## Biaxial strain in the (001) plane required for a given band gap of ZrSi4GeN8 (I-4)

The question is which biaxial strain in the (001) plane gives ZrSi4GeN8 (I-4) a band gap of 2.83 eV, allowing 0.02 eV. It is settled by r2SCAN calculations in VASP 6.6.1. Runs exist for -1.6, -0.8, 0, +0.8 and +1.6 % only.

The search begins at 0 %, with a result of 2.92 eV.

This is too high. A single run does not show which way to go, so a second run is made at +1.6 %. It gives 2.70 eV.

Drawing a straight line through the two latest results puts the target near +0.65 %. At +0.8 %, the nearest setting, the result is 2.83 eV.

The search is complete after three runs, since the result lies within the tolerance.

The table below gives every run in the sequence in which it was performed.

\begin{tabular}{lr}
\hline
strain (\%) & band gap (eV) \\
\hline
0 & 2.92 \\
1.6 & 2.70 \\
0.8 & 2.83 \\
\hline
\end{tabular}